For WMoSeS3 (R3m), we look for the biaxial strain in the (0001) plane that brings the effective hole mass to 1.1 mₑ, allowing a tolerance of 0.1 mₑ. Each run is a calculation with rev-vdW-DF2 in VASP 6.6.1. The calculations are limited to a fixed set of settings, namely -3, -1.5, 0 and +1.5 %, and no values in between are available.

The first calculation is done at 0 %. It gives 0.8 mₑ. The result lies below the target, and one run alone does not tell us the direction. At −1.5 % we get 0.9 mₑ.

Since the change went the right way but not far enough, the next run is at −3 %. It gives 1.1 mₑ. This result is within the tolerance, so the search is finished.